Which of the 9 crystals of three elements has a mean nearest-neighbour distance within 0.0300 Å of 2.6517 Å? I calculated the candidates in turn with PET-MAD-S 1.6, using UPET. For guidance, the table gives the known mean atomic mass of every candidate.

```
candidate          mean atomic mass (u)
Al2PN (Pmc2_1)                       25
SrPd2Ge2 (I4/mmm)                    89
SrMgBr4 (R-3m)                       72
HfSiC2 (Pm)                          58
TaBiSe4 (I4_1/a)                    118
ScAl3N4 (P3m1)                       23
Ti2WGe6 (C222)                       79
Al2AsP (C2)                          40
NaSbO3 (R-3)                         39
```

For crystals of three elements, previous results indicate that the mean atomic mass and the mean nearest-neighbour distance tend to rise together: where the mean atomic mass is higher, the mean nearest-neighbour distance is mostly larger as well. This informs the order of candidates.

1. The first candidate is SrPd2Ge2, with a calculated mean nearest-neighbour distance of 2.6950 Å.
2. Since the result is above the target, I chose a crystal with a lower mean atomic mass, namely Ti2WGe6 (79 u), which gave 2.6336 Å.

That matches the target of 2.6517 Å, so this crystal is the one looked for.